Let me now determine at which share of Ga replaced by In the maximum zone-centre vibration frequency of Ga3AsP2 (Cmc2_1) equals 341 cm⁻¹ to within 2 cm⁻¹. I calculate it with PET-OMAD-S, running UPET 0.3.1. Runs are possible at 16.7, 66.7, 83.3 and 100 %, and at no other settings.

At 16.7 % I obtain 367 cm⁻¹. My first run used a setting at one end of the range, and the value came out too high. That leaves settings on one side only, so I try 66.7 % next, which gives 348 cm⁻¹. A linear estimate based on the last two runs points to about 85 %. At 83.3 %, the nearest available setting, the result is 341 cm⁻¹. This is near enough to 341 cm⁻¹, and the search is finished.